**Identification among crystals of four elements of a crystal with a given volume per atom**

The question addressed here is which of 12 crystals of four elements reaches a volume per atom of 13.2 Å³, with a tolerance of 0.3 Å³. It is answered by calculating the volume per atom with PBE+U in VASP 6.6.1, candidate by candidate. The following table lists the candidates together with their mean atomic mass, which is already known.

<table>
<tr><th>candidate</th><th>structure</th><th>mean atomic mass (u)</th></tr>
<tr><td>BaSr2Cr3O9</td><td>P1</td><td>40.8</td></tr>
<tr><td>Ga6Ni2B4O17</td><td>Cm</td><td>29.3</td></tr>
<tr><td>Gd2Al15Ga3Pd6</td><td>R32</td><td>60.3</td></tr>
<tr><td>K2SrV2O7</td><td>I4/mmm</td><td>31.6</td></tr>
<tr><td>RbFe4O5F</td><td>C2/m</td><td>37.1</td></tr>
<tr><td>Na6CrCuF12</td><td>R-3</td><td>24.1</td></tr>
<tr><td>VMnHgO4</td><td>Cmcm</td><td>52.9</td></tr>
<tr><td>KEuCr4As4</td><td>P4/mmm</td><td>69.9</td></tr>
<tr><td>La8MnNi3O17</td><td>C2</td><td>55.7</td></tr>
<tr><td>Rb2Mn3GeF12</td><td>R-3m</td><td>35.4</td></tr>
<tr><td>LiMnAg2O3</td><td>P4_2/mnm</td><td>46.5</td></tr>
<tr><td>CsMnW2O8</td><td>P-1</td><td>57.0</td></tr>
</table>

Previous results for crystals of four elements suggest that the volume per atom is mostly larger when the mean atomic mass is higher, and the candidates are chosen accordingly.

The first candidate is LiMnAg2O3, whose volume per atom comes out as 13.8 Å³. Too high, so RbFe4O5F is tried next, with a lower mean atomic mass of 37.1 u. Its result is 12.6 Å³. Linear estimation from the two latest results points to a mean atomic mass near 41.8 u. The remaining candidate closest to this is BaSr2Cr3O9 (40.8 u), for which the result is 13.0 Å³. This is close enough to the target of 13.2 Å³, and the search concludes with this crystal after three runs.